The task was to set the strain along [0001] under uniaxial stress so that Al4C3 (R-3m) had a volume per atom of 11.56 Å³, within 0.01 Å³. Calculations with PBEsol in VASP answered it. Runs were possible only at 0, +0.75, +1.5 and +2.25 %.

First we tried 0 %. That gave 11.49 Å³.

We had a value that was too low. The physics was clear: stretching a crystal usually gives it more volume. So +0.75 % came next. Its result was 11.55 Å³. The target was 11.56 Å³, and this result fell within the tolerance. The search ended.